CaLiMg2 (P4/mmm): biaxial strain in the (001) plane needed for a given mean nearest-neighbour distance

Target: a mean nearest-neighbour distance of 3.171 Å (within 0.002 Å) for CaLiMg2 (P4/mmm). The biaxial strain in the (001) plane is varied and each setting is calculated with MACE-MPA-0 in MACE. The entries for this crystal cover 0, +1.2, +2.4 and +3.6 % and no other settings.

First run: 0 %, giving 3.127 Å.

So far the value is too low. It is known that stretching a crystal usually moves its atoms apart. Accordingly +1.2 % is tried next and yields 3.141 Å.

Drawing a straight line through the last two runs puts the target near +3.8 %. The closest available setting is +3.6 %, which gives 3.172 Å.

This value is close enough to 3.171 Å, so no further runs are needed. Total: three runs.